This section searches 9 arsenic-doped crystals for a substitution energy of 2.3 eV within 0.2 eV, calculating one candidate after another with PBEsol in the unnamed code.

The distance to the site's neighbours of each candidate is known from earlier calculations and is listed below.

| candidate | crystal structure | defect | mean distance to neighbours (Å) |
|---|---|---|---|
| GaN | wurtzite | As-doped, cell of 36 atoms | 2.14 |
| Ta2W2Si7Ge | Cm | As-doped, cell of 48 atoms | 2.68 |
| CaAu2Ge2 | I4/mmm | As-doped, cell of 25 atoms | 2.65 |
| GaInP2 | Cm | As-doped, cell of 36 atoms | 2.45 |
| NbN | WC type | As-doped, cell of 36 atoms | 2.36 |
| Cd5HgS6 | P3m1 | As-doped, cell of 36 atoms | 2.57 |
| Zr3Ti3SiGe2 | P-62m | As-doped, cell of 54 atoms | 2.78 |
| Zn3HgS4 | Pm | As-doped, +2% biaxial strain in the (010) plane, cell of 32 atoms | 2.40 |
| CoNiSi2 | Pmc2_1 | As-doped, cell of 32 atoms | 2.43 |

The choice is guided by earlier results for arsenic-doped crystals, in which a larger distance to the site's neighbours was mostly accompanied by a lower substitution energy. Run 1: As-doped Ta2W2Si7Ge, -0.2 eV. The value is below the target, which calls for a smaller distance to the site's neighbours. As-doped CoNiSi2, at 2.43 Å, gives 0.6 eV. Too low. Next: As-doped NbN, with a smaller distance to the site's neighbours (2.36 Å). Result: 4.8 eV. From a straight line through the two latest results, the distance to the site's neighbours sought is about 2.40 Å, so As-doped Zn3HgS4, whose distance to the site's neighbours of 2.40 Å is nearest among those remaining, is calculated next. It gives 2.4 eV. This crystal is the one sought, and the search ends after four runs.